The task was to determine at which biaxial strain in the (001) plane ScTaSiGeO8 (I-4m2) has a minimum direct gap of 4.052 eV to within 0.010 eV. I answered it with PBEsol runs in VASP. In this setup, runs are possible only at 0, +0.8, +1.6 and +2.4 %.

I began with a run at 0 %, which gave 4.141 eV. I started at the end of the available range and got a value that was too high. That leaves only the settings on one side, and I continued with +0.8 %, which gave 4.078 eV. That moved toward the target but fell short. Going further, to +2.4 %, gave 3.944 eV. I chose +1.6 %, which lies between +0.8 % and +2.4 %, because the target falls between their results. It gave 4.012 eV. I found no setting that gives 4.052 eV within the tolerance. The settings +0.8 % and +1.6 % are adjacent, and their results lie on either side of the target without reaching it. Of the two, +0.8 % comes closest with 4.078 eV. Interpolating linearly, the target would be reached at about +1.12 %.